Biaxial strain in its plane as a control parameter for the band gap of MoO3 (single layer)

Calculations at the HSE06@PBE level with GPAW were used to find the biaxial strain in its plane for which the band gap of MoO3 (single layer) equals 3.306 eV to within 0.020 eV. The crystal structures had been relaxed beforehand with PBEsol. Only the settings 0, +0.5, +1 and +2 % could be sampled in the calculations.

At +1 %, a value of 3.395 eV was obtained.

A second run at +2 % was made to determine the direction, since the first value was too high. It yielded 3.549 eV.

A straight line through the last two runs reaches the target at about +0.42 %. The nearest available setting, +0.5 %, gave 3.315 eV.

The condition is fulfilled at +0.5 %, where 3.315 eV was found. In total, three runs were required.